Biaxial strain in the (100) plane required for a target in-plane stress in ZrPtSe2S2 (C2/m)

The question here is at which biaxial strain in the (100) plane the in-plane stress of ZrPtSe2S2 (C2/m) reaches -0.8 GPa, within 0.1 GPa. Calculations with CHGNet 0.3.0+D3(BJ) in the chgnet package are used to answer it. Calculations can be run only at the following settings: -1, -0.5, +0.5 and +1 %.

We start at +0.5 %, which gives 0.3 GPa.

With the result too high, the choice of the next setting follows from the fact that more stretching needs more tensile stress. Running -0.5 % gives -0.3 GPa.

A straight line through the last two runs reaches the target at about -1.33 %. The nearest available setting is -1 %, which gives -0.8 GPa.

This meets the tolerance, and no further runs are needed.